We have been determining, by calculation with PET-OMat-S in UPET 0.3.1, which biaxial strain in the (001) plane gives Ti5Nb2NiSi8 (Pm) a mean nearest-neighbour distance of 2.445 Å to within 0.002 Å. The calculations could only be carried out at -1, 0, +1 and +2 %, so the answer has to be read from these settings.

At 0 %, the first calculation returned 2.467 Å. Since stretching a crystal usually moves its atoms apart, and the value found so far was too high, the search shifted to -1 %, where the result was 2.445 Å. The target of 2.445 Å is therefore met at -1 %, where the value is 2.445 Å, and two runs were needed to get there.